# Finding the biaxial strain in the (100) plane that gives SrTi2PbO6 (Pmm2) a chosen volume per atom

Our goal: tune the biaxial strain in the (100) plane until the volume per atom of SrTi2PbO6 (Pmm2) comes to 12.229 Å³, to within 0.030 Å³. Each run is a PBEsol calculation done in GPAW 26.7.0. The settings we can run are 0, +0.8, +1.6 and +2.4 %, and those are the only ones available to us.

First we try 0 %. The result is 12.155 Å³. Here the physics tells us where to go: stretching a crystal usually gives it more volume. Our value is too low, so we step to +1.6 % and get 12.419 Å³. From the last two runs, a linear estimate says about +0.45 %. We go to +0.8 %, as close as we can get, and the result is 12.286 Å³. We end up with 0 % and +0.8 %, two neighbouring settings whose results bracket 12.229 Å³ without either falling within the tolerance. The closer one is +0.8 %, at 12.286 Å³. A straight line between them crosses the target at about +0.45 %.